Problem: which of 8 single layers that contain sulfur has an effective electron mass of 0.199 mₑ, within 0.020 mₑ? We calculate the effective electron mass one candidate at a time, with rev-vdW-DF2 in Quantum ESPRESSO.

Before starting, we collect the band gap of each candidate. These results come from earlier calculations and appear in the table below.

| candidate | band gap (eV) |
|---|---|
| MoS2 | 1.7 |
| SnPS3 | 1.7 |
| HfPtSe2S2 | 0.5 |
| Ge2Sn2TeS3 | 0.4 |
| PtSnS4 | 1.2 |
| Sb4Se3S3 | 1.0 |
| Sn2SbS2I3 | 1.1 |
| PtSn2S6 | 1.4 |

Among single layers that contain sulfur, a larger band gap mostly goes with a larger effective electron mass. This is known from earlier results. It helps us choose the next candidate.

Step 1: calculate Sn2SbS2I3. The result is 0.307 mₑ.

The last result lies above the target. We pick Sb4Se3S3, since its band gap of 1.0 eV is smaller. Its result is 0.189 mₑ.

This is within the tolerance. So this crystal is the one we were looking for.